The question was which of 14 crystals that contain silicon would give a bulk modulus of 83.82 GPa, with a tolerance of 8.00 GPa. Candidates were calculated one after the other with PBEsol in ABINIT. Earlier calculations had given the formation energy for every candidate. The values were as follows.

```
candidate	formation energy (eV/atom)
SiC (zinc blende)	-0.2784
Si2CO6 (C2)	-2.2080
SiSn (zinc blende)	0.1457
SnSiO4 (F-43m)	-1.9882
TiSiO4 (F-43m)	-2.9465
TiSiC2 (R3m)	-0.0771
SiC (P-6m2)	-0.0921
TiSiO4 (Cmmm)	-2.9159
CdMoSiO6 (P312)	-2.0299
SiSn (P-6m2)	0.1347
Si5Sn3 (P-4m2)	0.1417
SiGe (P-6m2)	0.0208
Si3SnO8 (Pmmm)	-2.3538
HfNiSi (half-Heusler)	-0.8520
```

We used a trend seen in earlier results for crystals that contain silicon: a higher formation energy mostly went with a lower bulk modulus.

We started with CdMoSiO6, which gave 140.09 GPa.

Since the value was too high, the next candidate had a higher formation energy. This was HfNiSi, with a formation energy of -0.8520 eV/atom, and it gave 166.24 GPa.

HfNiSi did not follow the rule of thumb, and its result ended further from the target. The formation energy therefore did not fully decide the outcome, and we carried on. Because the last result was too high, SiSn (zinc blende), with a higher formation energy of 0.1457 eV/atom, was calculated next and gave 61.74 GPa.

A straight line through the last two results put the target at a formation energy of about -0.0651 eV/atom. Of the candidates left, TiSiC2 came nearest, at -0.0771 eV/atom, and it gave 189.07 GPa.

A linear estimate based on the last two results gave a formation energy of about 0.1071 eV/atom. SiSn (P-6m2), with 0.1347 eV/atom, came nearest of the candidates left and gave 62.15 GPa.

The result was below the target, and we moved to a lower formation energy with SiGe (0.0208 eV/atom), which gave 81.13 GPa.

This crystal met the requirement, and no further candidates were checked.